We have 13 crystals that contain arsenic. We want one whose band gap is 0.31 eV, give or take 0.03 eV. Candidates are calculated one by one with LDA in GPAW. The geometries come from an earlier relaxation with HSE06.

The table below gives the known mean atomic mass of each candidate.

```
candidate           mean atomic mass (u)
MgGa2SiAs4 (I-42m)                 61.44
SrZnAsF (P4/nmm)                   61.73
Al4Sb2AsP (Cm)                     57.17
Mg4ZnHgAs4 (P3m1)                  66.29
Mg2HgAs2 (P3m1)                    79.81
ZnSiSbAs (C2)                      72.54
MgGa2SiAs4 (Ama2)                  61.44
Al5Ga3As4P4 (Cm)                   47.98
AlB2SbAs2 (P3m1)                   53.37
ZnSiAsP (P-4)                      49.84
Ga2AsP (P2_1/m)                    61.34
AlGa4In3As8 (Pm)                   78.11
ZnSnAs2 (I-42d)                    83.48
```

For crystals that contain arsenic, earlier results link mean atomic mass and band gap. Where the mean atomic mass is higher, the band gap is mostly smaller. That steers the search.

The first candidate is ZnSiAsP. Its band gap comes out at 1.12 eV.

A higher mean atomic mass should bring the value down. So we try ZnSiSbAs, at 72.54 u. The result is 0.22 eV.

The last two results, joined by a straight line, point to a mean atomic mass of roughly 70.27 u. Next: Mg4ZnHgAs4 (66.29 u), result 0.00 eV.

This goes the wrong way. Mg4ZnHgAs4 breaks the rule of thumb, which shows that the mean atomic mass alone does not decide. The search continues. A lower mean atomic mass should bring the value up. So we try AlB2SbAs2, at 53.37 u. The result is 0.31 eV.

That matches 0.31 eV. The search ends after four runs.